## Which of the crystals of three elements comes closest to a target band gap

Among 11 crystals of three elements, which one reaches a band gap of 1.26 eV, within 0.20 eV? Candidates are calculated one by one with PBEsol in VASP.

From earlier calculations, the volume per atom of each candidate is already known:

| candidate | volume per atom (Å³) |
|---|---|
| GeSb2Te4 (I-4m2) | 30.72 |
| Sn2PbSb4 (P1) | 30.09 |
| Ga3InP4 (Cm) | 21.36 |
| Ga3AlN4 (Pm) | 11.15 |
| Ra2PCl (R-3m) | 37.29 |
| KB3H8 (Cmcm) | 9.49 |
| Ge2PbP2 (Cc) | 22.89 |
| CoPdO2 (R-3m) | 10.07 |
| ScAl7N8 (Cm) | 10.89 |
| YAl3N4 (P-1) | 11.75 |
| PbZrO3 (Amm2) | 14.46 |

Earlier results for crystals of three elements show that those with a larger volume per atom mostly have a smaller band gap, which helps guide the choice. First up is YAl3N4, which gives 2.37 eV. Too high. Moving to a larger volume per atom, the next candidate is PbZrO3 at 14.46 Å³, giving 2.58 eV. That moved away from the target for PbZrO3, so the rule based on volume per atom clearly has limits. Since the result is above the target, I picked Ga3InP4, with a larger volume per atom of 21.36 Å³, and got 1.13 eV. This crystal matches 1.26 eV within tolerance, which ends the search.